Calculations with WC in Quantum ESPRESSO 7.5 are made for one candidate at a time, to find which of 12 crystals that contain chlorine has a minimum direct gap of 3.6 eV within 0.1 eV. Structures relaxed previously with PBE were used for these calculations.

Each candidate is listed below with its mean atomic mass, known in advance.

| candidate | mean atomic mass (u) |
|---|---|
| Li6IClO2 (P4/mmm) | 23.6 |
| Cs2GePbCl6 (P4/mmm) | 75.8 |
| LaCuPCl (R3m) | 67.2 |
| Cs2GaTlCl3F3 (R3m) | 70.3 |
| Cs2Au2Br5Cl (Fmm2) | 109.5 |
| CsRbSnCl6 (F-43m) | 61.1 |
| K2Au2I3Cl3 (Fmm2) | 95.9 |
| CsRbHfCl6 (F-43m) | 67.7 |
| LaCuSbCl (R3m) | 89.9 |
| Cd3Br2Cl2F2 (Fmmm) | 67.3 |
| CsRbTiCl6 (F-43m) | 53.2 |
| CsLiBrCl (R3m) | 63.8 |

Earlier results for crystals that contain chlorine indicate that a higher mean atomic mass mostly comes with a smaller minimum direct gap, and the candidates are chosen with this in mind.

A minimum direct gap of 4.1 eV is obtained for the first candidate, CsLiBrCl. The value lies above the target. The next candidate, Cs2GaTlCl3F3, has a higher mean atomic mass (70.3 u) and yields 1.7 eV. With a straight line through the last two results, the target is placed at a mean atomic mass of about 65.2 u. Of the candidates left, LaCuPCl is nearest, at 67.2 u, and the result is 1.9 eV. The search was stopped after three runs. A mean atomic mass between 63.8 u and 67.2 u is indicated for the wanted crystal, but none of the remaining candidates lies in that interval. The nearest value, 4.1 eV, was found for CsLiBrCl.